**The formation energy of crystals that contain niobium and the choice of a candidate**

The search is for a crystal among 15 crystals that contain niobium whose formation energy is -0.6568 eV/atom, within 0.0700 eV/atom. Candidates are calculated one at a time with PET-MAD-S 1.6 in UPET.

For each candidate the mean nearest-neighbour distance is already known from earlier work of this kind and appears in the table that follows.

```
candidate   structure  mean nearest-neighbour distance (Å)
NbMo3            Immm                               2.7389
NbV3Rh12        Im-3m                               2.6608
NbAs           I4_1md                               2.6203
Ta5Nb            Pmmm                               2.7596
NbMoN2           Pnnm                               2.1987
ZrNbCN           P3m1                               2.2546
Zr3HfNb4N8      P-6m2                               2.2332
K4TaNb3S12        R3m                               2.5067
Ta3Nb            Cmmm                               2.8613
Nb2Al2CN3        Cmmm                               2.1309
Nb3Ga3N8           Pm                               1.9275
ZrHfNb2N4        Pmm2                               2.2292
YNbSi2         Pmn2_1                               2.5774
MgNbMo2          P2/m                               2.6856
Hf2TaNbN4       P-6m2                               2.2189
```

The choice of candidates rests on earlier results for crystals that contain niobium: in these, a larger mean nearest-neighbour distance usually comes with a higher formation energy.

The calculation for the first candidate, K4TaNb3S12, yields -1.2313 eV/atom. The value falls short of the target, so the search moves to a larger mean nearest-neighbour distance, taking Ta5Nb (2.7596 Å). Its result is 0.1647 eV/atom. By a linear estimate, a mean nearest-neighbour distance of about 2.6108 Å should meet the target. Among the remaining crystals, NbAs lies nearest with 2.6203 Å. Its result is -0.7892 eV/atom. A straight line through the last two results puts the target at a mean nearest-neighbour distance of about 2.6396 Å. Among the crystals left, NbV3Rh12 comes nearest, with 2.6608 Å, and it gives -0.4509 eV/atom. Taken together, the results and the rule that guided the search place the wanted crystal at a mean nearest-neighbour distance between 2.6203 Å and 2.6608 Å. None of the candidates not yet computed falls in this interval, so the search ends without a match. The closest result is that of NbAs, at -0.7892 eV/atom.